Which biaxial strain in the (010) plane gives W3MoSe2S6 (Imm2) the wanted in-plane stress

The target was an in-plane stress of 2.11 GPa for W3MoSe2S6 (Imm2), within 0.40 GPa, reached by varying the biaxial strain in the (010) plane. The calculations used GFN1-xTB in tblite 0.8.0. Runs were possible only at -2, -1, +1 and +2 %.

A first calculation at -1 % returned -2.24 GPa.

The value so far was too low. Since more stretching needs more tensile stress, the next run used +1 %, which gave 2.08 GPa.

The result fell inside the tolerance, so no further runs were made. The search took two runs.